## Finding the thickness of a hydrogen-capped film with (001) faces at which Ge (diamond) reaches a target ionisation energy

Which thickness of a hydrogen-capped film with (001) faces gives Ge (diamond) an ionisation energy of 4.844 eV, within 0.030 eV? Runs with PBE in Quantum ESPRESSO are carried out until this is settled. The setup permits calculations at 4.3, 5.8, 7.2 and 8.6 Å, and no other values can be chosen.

Starting at 4.3 Å, the value comes out as 5.470 eV. An initial value above the target, obtained at the limit of the range, left settings on only one side to try. Next was 5.8 Å: 5.135 eV. The result approached the target but did not reach it. The next run, at 7.2 Å, gives 4.995 eV. The value moved toward the target without reaching it. Continuing in the same direction, 8.6 Å gives 4.833 eV. This agrees with the target of 4.844 eV within the tolerance, which concludes the search after four runs.